Calculations with PBE in CP2K 2026.2 seek the share of In replaced by Ga at which the density of InP (zinc blende) equals 4.464 g/cm³, within 0.030 g/cm³. Runs can be made at 0, 25, 50, 75 and 100 % only.

The first run, at 75 %, gives 4.167 g/cm³.

This falls short of the target. A second run is needed to find the direction. At 25 %, the value is 4.445 g/cm³. The value is within the tolerance of the target, so the search stopped.